We look for the share of Sb replaced by N that gives InSb (zinc blende) a volume per atom of 15.600 Å³, within 1.000 Å³. Each run is a PBEsol calculation in VASP 6.6.1. Only the settings 0, 25, 50, 75 and 100 % can be used for the runs.

We start at 50 %. The result is 23.614 Å³. The result is above the target. To find the direction, we run at 100 %. This gives 15.522 Å³. We are close enough to 15.600 Å³ now, so we stop. In total we made two runs. Between the runs, interpolation gives exactly 15.600 Å³ at about 99.5 %.